It is to be found which of 12 crystals that contain sulfur reaches a band gap of 2.32 eV to within 0.08 eV. For this, HSE06@PBE calculations in GPAW are run on one candidate at a time. Relaxation of the crystal structures was carried out earlier with PBEsol. The table below lists the known mean atomic mass of each candidate.

| candidate | structure | mean atomic mass (u) |
|---|---|---|
| SnSeS | P1 | 77 |
| Cd6SeS5 | Cm | 76 |
| AlAgSeS | P-4 | 61 |
| Na6LiAgS4 | C2/m | 32 |
| Lu2AlGaS5O | Cm | 62 |
| Mg3CdTe2SeS | Pmm2 | 69 |
| Ge6Te3Se2S | C2/m | 84 |
| Zr3HfS8 | Amm2 | 59 |
| Sn2SeS3 | Imm2 | 69 |
| Al2HgS4 | I-4 | 55 |
| Zn2CdSeS2 | Imm2 | 64 |
| Zn2Cd2TeSeS2 | Fmm2 | 78 |

For crystals that contain sulfur, it is known from earlier results that a higher mean atomic mass mostly goes with a smaller band gap. Candidates are chosen with this in mind.

A first calculation was made for AlAgSeS, giving 2.66 eV. The last result lies above the target, which points to a crystal with a higher mean atomic mass. Mg3CdTe2SeS, at 69 u, produces 2.27 eV. This is the crystal that was looked for, and no further candidates are examined. In total, two runs were required.